The aim was to identify, among 11 crystals that contain calcium, a crystal whose elastic constant C44 equals 72.38 GPa to within 2.00 GPa. Calculations at the SevenNet-l3i5 level were run with SevenNet for one candidate at a time. For each candidate, the formation energy was determined in earlier calculations. These values are listed in the following table.

\begin{tabular}{lrr}
\hline
candidate & structure & formation energy (eV/atom) \\
\hline
SrCaCu2Se4 & P4/mmm & -0.9422 \\
CaTaNO2 & P4/mmm & -2.2793 \\
CaFeH3 & cubic perovskite & -0.3017 \\
CaZnSn2O6 & R3 & -1.8780 \\
Ca2LaRuO6 & R-3 & -2.3678 \\
CaHfO2F2 & R3m & -3.6025 \\
CaSc2SnO6 & R-3 & -2.8101 \\
Ca4ZnO5 & R-3m & -2.6019 \\
Ca3In2 & P4/mbm & -0.4041 \\
Ca5Se4O & I4/mmm & -2.0707 \\
Ca3TiBi2C & P-6m2 & -0.3887 \\
\hline
\end{tabular}

Among crystals that contain calcium, a higher formation energy has mostly been found together with a lower elastic constant C44 in earlier results. The choice of the next candidate is guided by this.

Ca3In2 was calculated first, yielding an elastic constant C44 of 19.06 GPa.

Since the last result was too low, a candidate with a lower formation energy was taken. For CaSc2SnO6 (-2.8101 eV/atom), 53.43 GPa was obtained.

A result below the target was obtained, so CaHfO2F2 was selected, having a lower formation energy of -3.6025 eV/atom. The calculation gave 73.54 GPa.

This crystal is therefore the one that was sought, and the search is ended.